For Ga5AsP4 (I-4), the estimated Vickers hardness should reach 6.91 GPa, give or take 0.10 GPa. The setting varied is the share of P replaced by Sb, and each run uses PET-OMat-S+D3(BJ) in UPET. Runs are available only at the following settings: 0, 25, 50, 75 and 100 %.

At 100 %, the starting point, the result is 4.69 GPa. A first run at the edge of the range gave too low a value. There is nothing further out to try, so the search moves inward to 75 %, which yields 5.25 GPa. A straight line through the last two runs reaches the target at about 1 %. The nearest available setting is 0 %, which gives 7.26 GPa. The results at 0 % and 75 % bracket the target. A run at 50 %, in between, gives 5.84 GPa. The target sits between what 0 % and 50 % give, so the run at 25 % comes next and yields 6.54 GPa. Here the search runs out of settings. The result for 0 % and the result for 25 % sit on either side of 6.91 GPa, but neither is within the tolerance. Of the two, 0 % comes closest with 7.26 GPa. Joining the two results with a straight line reaches 6.91 GPa near 12 %.